The strain along [100] under uniaxial stress at which the volume per atom of SnSiO4 (C2) attains 18.54 Å³, to within 0.03 Å³, is to be determined. For this purpose, calculations are carried out with PET-OMat-S using UPET. The settings open to calculation are restricted to -2, -1, 0, +1 and +2 %.

A first calculation is made at 0 %, giving 18.75 Å³. The value obtained so far is too high. Since stretching a crystal usually gives it more volume, the next run is made at −2 %, which gives 18.45 Å³.

From a straight line through the two most recent results, the target is expected at about −1.4 %. At −1 %, the closest setting available, 18.60 Å³ is obtained. Neither −2 % nor −1 % gives a result within the tolerance, even though these two neighbouring settings bracket the target of 18.54 Å³. The closer of the two is −1 %, with 18.60 Å³. By linear interpolation, the target would be met at about −1.4 %.